Using PET-OMat-S in UPET 0.3.1, I searched for the biaxial strain in the (100) plane that brings the volume per atom of Co3NiSi4 (P2_1) to 11.358 Å³, within 0.030 Å³. The available settings are 0, +1.5, +3 and +4.5 %. No runs are possible between or beyond these values.

The first run, at +1.5 %, gave 11.152 Å³. The current value is too low. Stretching a crystal usually gives it more volume, so I chose +4.5 % as the next setting. It gave 11.581 Å³.

Following a straight line through the last two runs leads to about +2.9 %. The nearest available setting, +3 %, gave 11.360 Å³. Since this lies within the tolerance, no further runs were needed. The search took three runs in total.

All runs mentioned so far are listed below in the order in which they were run.

```
strain (%)  volume per atom (Å³)
1.5                       11.152
4.5                       11.581
3                         11.360
```